# Target volume per atom for Cu4AuPd3 (Pmm2): search over the strain along [001] under uniaxial stress

Calculations with EAM in LAMMPS are used to find at which strain along [001] under uniaxial stress the volume per atom of Cu4AuPd3 (Pmm2) comes to 13.609 Å³, within 0.006 Å³. The choice of setting is limited to -3, -2, -1 and 0 %.

We start at 0 %. The result is 13.731 Å³. So far the value is too high. We know that stretching a crystal usually gives it more volume. The search therefore moves to -2 % and obtains 13.656 Å³. A straight line through the last two runs reaches the target at about -3.3 %. The nearest available setting is -3 %. It gives 13.610 Å³. That is close enough to 13.609 Å³. No further runs are needed.